### Tuning the in-plane stress of TaNbCr4 (F-43m) by biaxial strain in the (001) plane

Target: an in-plane stress of 4.048 GPa for TaNbCr4 (F-43m), within 0.500 GPa. Setting: biaxial strain in the (001) plane. Method: PBEsol in VASP. Calculations are available only at -2, -1, +1 and +2 %.

A first run at +1 % yields 2.730 GPa. Because more stretching needs more tensile stress, a result that is too low points to +2 %. That setting gives 5.058 GPa. Between the neighbouring settings +1 % and +2 %, the result passes through the target of 4.048 GPa. Neither setting is within the tolerance. The nearest result is 5.058 GPa at +2 %. By linear interpolation, the target would be reached at about +1.6 %.